Problem: which of 11 films with (001) faces has an ionisation energy of 6.29 eV within 0.10 eV? The ionisation energy is calculated one candidate at a time with PBEsol in VASP. Known mean nearest-neighbour distance of the candidates (earlier calculations):

| candidate | crystal structure | film | mean nearest-neighbour distance (Å) |
|---|---|---|---|
| Na2SO4(001) | Fddd | 9.3 Å | 1.7275 |
| Al2Ge2O7(001) | C2/c | 9.1 Å | 1.7478 |
| BaTeO3(001) | P2_1/m | 6.8 Å | 2.0547 |
| MgF2(001) | Pa-3 | 9.9 Å | 1.9605 |
| V4GaS8(001) | F-43m | 4.8 Å | 2.2668 |
| SiO2(001) | P4_12_12 | 10.6 Å | 1.5963 |
| Al4GeO8(001) | C2/m | 7.6 Å | 1.7862 |
| Mg2ZnO3(001) | Immm | 9.0 Å | 2.0349 |
| TiO2(001) | – | 7 Å, O at the surface | 1.9270 |
| HfTiO4(001) | P2_1 | 5.0 Å | 1.9337 |
| TaAlO4(001) | P2/c | 9.8 Å | 1.8658 |

Among films with (001) faces, a larger mean nearest-neighbour distance has in earlier results mostly gone with a lower ionisation energy. The choice of candidates follows this rule.

The first candidate is BaTeO3(001), with an ionisation energy of 5.16 eV. Since the value lies below the target, TiO2(001) is chosen for its smaller mean nearest-neighbour distance of 1.9270 Å. It yields 6.27 eV. With this result the crystal matches the target of 6.29 eV within the tolerance, and the search stops.